# Finding a wanted static permittivity among crystals with the fluorite structure

I sought, among 8 crystals with the fluorite structure, a crystal with a static permittivity of 20.4 within 1.0. The static permittivity was computed with PBEsol in VASP, one candidate at a time.

I begin with the minimum direct gap of the candidates, known from earlier calculations and given in the table below.

| candidate | minimum direct gap (eV) |
|---|---|
| SrH2 | 2.6 |
| TiO2 | 1.8 |
| CaCl2 | 4.7 |
| ZrO2 | 3.8 |
| SrF2 | 7.0 |
| ThO2 | 4.5 |
| SrCl2 | 5.3 |
| SrBr2 | 4.3 |

Earlier results for crystals with the fluorite structure show that those with a larger minimum direct gap mostly have a lower static permittivity. I use this to guide the choice of the next candidate.

1. I began with SrF2, for which the static permittivity comes out as 7.1.
2. As the value is too low, I went on to SrCl2, whose minimum direct gap of 5.3 eV is smaller. The calculation gives 7.8.
3. Since the value falls short of the target, the next candidate should have a smaller minimum direct gap. I chose CaCl2 (4.7 eV) and obtained 9.8.
4. This is too low, so I turned to a crystal with a smaller minimum direct gap: ThO2, whose minimum direct gap is 4.5 eV. It gives 19.8.

I stop here, since this crystal meets the target of 20.4.